The aim is to find the share of P replaced by As at which the lattice parameter c of B2PN (P3m1) equals 4.9274 Å, within a tolerance of 0.0080 Å. The calculations use PBE in CP2K 2026.2. The set of settings at which calculations were possible is limited to 0, 33.3, 66.7 and 100 %.

A first run is made at 66.7 %, giving 4.9800 Å. This value is too high. Since a single run does not indicate in which direction to proceed, a second calculation is made at 0 %, which yields 4.8692 Å. Drawing a straight line through the two most recent results suggests about 35 %. The run is therefore made at 33.3 %, the nearest available setting, and yields 4.9246 Å. The target is thus reached within the tolerance, and the search ends here.